Finding the biaxial strain in the (111) plane that gives Cr3PtN (Pm-3m) a chosen maximum atomic spin moment

I want to find the biaxial strain in the (111) plane at which Cr3PtN (Pm-3m) has a maximum atomic spin moment of 0.46 μB, within 0.01 μB. For this I use PBEsol in VASP 6.6.1. I can only run the calculation at 0, +1.2, +2.4 and +3.6 %, so I will restrict the search to these settings.

I begin at +3.6 %, which gives 0.48 μB.

My first run used a setting at one end of the range, and the value came out too high. That leaves settings on one side only, so I try +1.2 % next, which gives 0.38 μB.

Since the results at +1.2 % and +3.6 % bracket the target, the next run is at +2.4 %, between them. This gives 0.43 μB.

I cannot reach 0.46 μB with the settings available. The neighbours +2.4 % and +3.6 % bracket it without either being within the tolerance. My best choice is +3.6 %, with 0.48 μB, and a straight line between the two results suggests about +3.1 %.